The question was which of 14 crystals of space group P4/mmm would give a density of 6.9 g/cm³, with a tolerance of 0.2 g/cm³. Candidates were calculated one after the other with r2SCAN in VASP 6.6.1. The mean atomic mass of each candidate was already known and is listed below.

| candidate | mean atomic mass (u) |
|---|---|
| CsLaNb2O7 | 52 |
| SrZr2SnO6 | 48 |
| Sr2SO | 56 |
| Ba2LaTaCu2O8 | 61 |
| AlAg | 67 |
| Al2TeS | 53 |
| La2TiRuO6 | 52 |
| LaYIn2O6 | 55 |
| LaLuN2 | 85 |
| Mg4PbBi2P2 | 87 |
| Ga2Cu | 68 |
| ZrSiGe2O6 | 36 |
| SnSF2 | 47 |
| CsWN2F | 73 |

The choice of the next candidate followed earlier results for crystals of space group P4/mmm, in which a higher mean atomic mass was mostly accompanied by a higher density. We started with CsLaNb2O7, which gave 5.5 g/cm³. That was too low, so a crystal with a higher mean atomic mass came next: AlAg, whose mean atomic mass was 67 u. It gave 6.8 g/cm³. With this result close enough to 6.9 g/cm³, the search among the crystals was complete.